The question is which strain along [010] under uniaxial stress brings the density of Ni3Pt (C2/m) to 12.664 g/cm³, within 0.005 g/cm³. It is answered with MEAM in LAMMPS 22 Jul 2025. The data set covers -1, 0, +1 and +2 % and no other settings.

We start at 0 %. This gives 12.701 g/cm³. Because stretching a crystal usually lowers its density, a value that is too high calls for a move to +1 %. The run with +1 % gives 12.665 g/cm³. This matches the target of 12.664 g/cm³ within the tolerance. The search stops after two runs.